Target effective hole mass in crystals that contain sulfur

Target: an effective hole mass of 1.732 mₑ, within 0.070 mₑ. Candidates: 13 crystals that contain sulfur. Method: r2SCAN+D3(BJ) in the unnamed code, one candidate at a time.

The table lists the band gap of each candidate from earlier calculations.

```
candidate           band gap (eV)
Pt2Sn3S10 (C2/m)             1.56
SiGeS4 (Pccm)                2.50
Nb2SeS3Br4 (Cm)              1.43
GeS2 (Ibam)                  2.22
SnSeS (C2/m)                 1.13
TiSn2SeS5 (P3m1)             0.42
Hf4PtSe8S2 (P3m1)            0.58
NbInS4 (I-4)                 1.26
GaIn3S4 (Pm)                 1.31
H4CSN2 (P-42_1m)             4.01
Sn4Se7S (P3m1)               1.00
Cu2Bi2SeSO2 (P4mm)           0.76
PH2C8SF3 (P-1)               1.59
```

Earlier results for crystals that contain sulfur show that those with a larger band gap mostly have a larger effective hole mass. This guides the choice.

We start with GaIn3S4. It gives 0.376 mₑ.

The result is below the target. Next is SiGeS4, whose band gap is larger, at 2.50 eV. It gives 1.760 mₑ.

This crystal is the match. The search took two runs.